Among 10 crystals that contain bismuth, one with a band gap of 1.3 eV, within 0.2 eV, is sought. Calculations use PBE0 in VASP, one candidate per run. The geometries used here come from an earlier relaxation with PBEsol.

Each candidate's mean atomic mass is available in advance, as listed:

```
candidate   structure  mean atomic mass (u)
ScPb2BiO6      P4/mmm                 76.43
LiZr2BiSe6       Pmm2                 87.22
Sr5CaBi2N2     I4/mmm                 92.42
Ca2TaBiO6      P2_1/c                 56.61
Sc3BiN4          C2/m                 49.98
TaGaCd2Bi4       Pmm2                163.93
Al2In2Bi3P       Pmm2                117.69
AgBiO2           R-3m                 87.21
AlBiO3            R3c                 56.79
KTi2BiO6       P4/mmm                 43.98
```

Among crystals that contain bismuth, mean atomic mass and band gap mostly move in opposite directions in earlier results: a higher mean atomic mass goes with a smaller band gap. The search uses this. Candidate 1: Ca2TaBiO6. Result: 1.6 eV. Since the value exceeds the target, ScPb2BiO6 is chosen next for its higher mean atomic mass of 76.43 u. Result: 1.7 eV. The result for ScPb2BiO6 moved away from the target, contrary to the rule of thumb. The mean atomic mass is therefore not the only factor. The search continues. Since the value exceeds the target, AgBiO2 is chosen next for its higher mean atomic mass of 87.21 u. Result: 2.5 eV. Against the rule of thumb, AgBiO2 moved the result away from the target. The mean atomic mass does not determine the outcome alone. The search goes on. To bring the value down, a crystal with a higher mean atomic mass is taken: Al2In2Bi3P, at 117.69 u. Its result is 0.0 eV. Joining the last two results by a straight line gives a mean atomic mass of roughly 101.84 u for the target. The closest candidate left is Sr5CaBi2N2, with 92.42 u. It gives 1.4 eV. This crystal is the one sought. The search is complete.